At which strain along [001] under uniaxial stress does the volume per atom of BN (zinc blende) come to 5.712 Å³, within 0.006 Å³? Calculations with LDA in CP2K 2026.2 answer this. Runs are available only at the following settings: -1, 0, +1 and +2 %.

The first calculation is done at 0 % and comes out at 5.751 Å³. At this point the value is too high. We know that stretching a crystal usually gives it more volume. Following that, the next choice is -1 %, and the result is 5.714 Å³. That is within the tolerance of the target, so the search ends after two runs in total.